Setting the volume per atom of Al7NiPt2Ru4 (P4mm) through the strain along [110] under uniaxial stress

Goal: the strain along [110] under uniaxial stress at which Al7NiPt2Ru4 (P4mm) has a volume per atom of 13.52 Å³, within 0.01 Å³. Calculations with MACE-MPA-0 in MACE. Runs are possible only at -2.4, -1.6, -0.8 and 0 %.

The first setting, -0.8 %, gives 13.56 Å³.

Because stretching a crystal usually gives it more volume and the current value is too high, -1.6 % is tried next. It gives 13.52 Å³.

The target of 13.52 Å³ is met within tolerance, so the search stops here.